Matching a wanted shortest interatomic distance among crystals of space group Pm-3m

Our goal is a crystal with a shortest interatomic distance of 2.54 Å, within 0.04 Å, among 16 crystals of space group Pm-3m. With PBEsol in the unnamed plane-wave code, we calculate one candidate at a time until we find one. The following table shows the known mean atomic mass of all candidates.

```
candidate  mean atomic mass (u)
CaB6                         15
Sr3SbN                       80
Mn3ZnN                       49
Cu3N                         51
Ca3PbO                       69
VN                           32
YB6                          22
W3N4                         87
Mg3PbO                       59
Ti3AlC                       37
Mo                           96
Ba3PtC                      124
Ca3SnO                       51
Mg3SiO                       23
Fe3PtN                       75
Mg3SnO                       42
```

Earlier results for crystals of space group Pm-3m show that those with a higher mean atomic mass mostly have a larger shortest interatomic distance, and we use this to guide the choice of candidates. We start with Ca3SnO, whose shortest interatomic distance comes out as 2.39 Å. Since we are below the target, the next candidate should have a higher mean atomic mass. We choose Ca3PbO, whose mean atomic mass is 69 u, and get 2.40 Å. The result lies below the target. Following the rule of thumb, we pick a crystal whose mean atomic mass is higher, namely Sr3SbN (80 u), and obtain 2.57 Å. This is the crystal we wanted, found after three runs.